### Finding the biaxial strain in the (001) plane that gives Pt2MoSi3 (Pmc2_1) a target volume per atom

For Pt2MoSi3 (Pmc2_1) we ask which biaxial strain in the (001) plane gives a volume per atom of 14.37 Å³ within 0.03 Å³. The answer comes from a series of PET-OMAD-S calculations carried out in UPET. Only -1, 0, +1 and +2 % can be chosen as settings for a run.

Our first calculation is at +1 %. It gives 14.72 Å³.

The current value is too high, and since stretching a crystal usually gives it more volume, we choose -1 % for the next run. It yields 14.36 Å³.

This matches the target of 14.37 Å³ within the tolerance, so the search stops after two runs.

By interpolation, the setting for exactly 14.37 Å³ is about -0.94 %.